Among 11 crystals of space group C2/m that contain selenium, which one comes to a density of 7.2 g/cm³, within 0.1 g/cm³? To find out, vdW-DF-C09 calculations are run in SIESTA 5.4.2, one crystal at a time. We already have the mean atomic mass for all candidates, as listed here.

| candidate | mean atomic mass (u) |
|---|---|
| ZrHf2Se6 | 102.45 |
| GaSbTeSe2 | 95.41 |
| ZrHf2Se2S4 | 81.60 |
| PSeS | 47.34 |
| TiPtSe2S2 | 77.50 |
| GeSnBi4Se8 | 118.50 |
| TiSn2Se2S4 | 63.50 |
| PtSnSe2S2 | 89.31 |
| BiSeS | 106.67 |
| CdSn3Se4 | 98.05 |
| Sn3Se2S4 | 71.37 |

In previous results for crystals of space group C2/m that contain selenium, the density is mostly higher when the mean atomic mass is higher. That trend guides which candidate to try. The search begins with CdSn3Se4, whose density is 6.2 g/cm³. The result is too low. We move to a crystal with a higher mean atomic mass, GeSnBi4Se8 (118.50 u), which gives 7.2 g/cm³. That matches the target 7.2 g/cm³ within the tolerance, and the search ends after two runs.